To determine the pressure at which TaNbN2 (Pmm2) attains a volume per atom of 10.64 Å³, within 0.03 Å³, a series of PET-OMat-S calculations was carried out in UPET. Calculations are available only at 0, 5, 10 and 15 GPa, so the search is confined to these settings.

At 0 GPa, the initial run yields 11.03 Å³.

Because pressure lowers the volume per atom, a result that is too high points to the side of the range where 5 GPa lies, and the run at that setting gave 10.87 Å³.

A linear estimate based on the two most recent runs places the target near 12.2 GPa, so the next calculation is made at 10 GPa, the closest available setting. It yields 10.72 Å³.

A straight line through the last two results reaches the target at about 12.7 GPa. The nearest available setting is 15 GPa, which gives 10.58 Å³.

Although the target of 10.64 Å³ lies between the values obtained at the neighbouring settings 10 GPa and 15 GPa, neither value is within the tolerance, so the search found no setting. The nearest result, 10.58 Å³, belongs to 15 GPa, and interpolating along a straight line gives about 12.9 GPa as the point where the target would be reached.